The volume per atom of SnO2 (rutile) depends on the share of Sn replaced by Si, and the task is to find the setting at which it equals 7.739 Å³ within 0.200 Å³. All calculations use SCAN in VASP. Runs can be carried out only at 0, 25, 50, 75 and 100 %, so the answer has to be found among these settings.

The first calculation, at 0 %, gives 12.117 Å³.

The search began at one of the two extreme settings, and the value obtained there was too high. This leaves only the settings on a single side as options, and 25 % was run next. It gave 10.960 Å³.

A linear estimate from the last two points puts the target at roughly 95 %. The next run is therefore made at 100 %, the nearest available setting, and gives 7.761 Å³.

This is close enough to the target to end the search, which took three runs in total.